### Search of crystals of space group P2_1/c by formation energy

We look for a crystal with a formation energy of −1.294 eV/atom, allowing 0.100 eV/atom. There are 15 candidates, all crystals of space group P2_1/c. The calculations use PBE in CP2K, one candidate at a time. Earlier calculations provide the volume per atom. The table shows it for each candidate.

| candidate | volume per atom (Å³) |
|---|---|
| WTeO6 | 12.880 |
| HfTaO4 | 12.187 |
| CaLa2SnO6 | 14.903 |
| PdBi | 22.390 |
| Ca2VInO6 | 12.470 |
| Ca2ScVO6 | 11.873 |
| ZrHfO4 | 12.843 |
| TiSnO4 | 10.761 |
| CaLa2NbO6 | 14.488 |
| TiIrO4 | 9.884 |
| RuP4 | 15.620 |
| Sn2O3 | 14.784 |
| IrAs2 | 18.169 |
| SnPTe3 | 32.803 |
| IrP2 | 15.471 |

The rule for crystals of space group P2_1/c is simple. A larger volume per atom mostly comes with a higher formation energy. So volume per atom guides the search.

First candidate: Ca2VInO6. Result: −2.333 eV/atom. This is too low, so we need a larger volume per atom. IrAs2 has 18.169 Å³. Its result is −0.421 eV/atom. A straight line through the last two results puts the target at a volume per atom of about 15.567 Å³. Of those left, RuP4 comes nearest, with 15.620 Å³. It gives −0.460 eV/atom. The value is too high. A smaller volume per atom should help, so we try WTeO6 (12.880 Å³). It gives −1.271 eV/atom. This is the crystal we were looking for.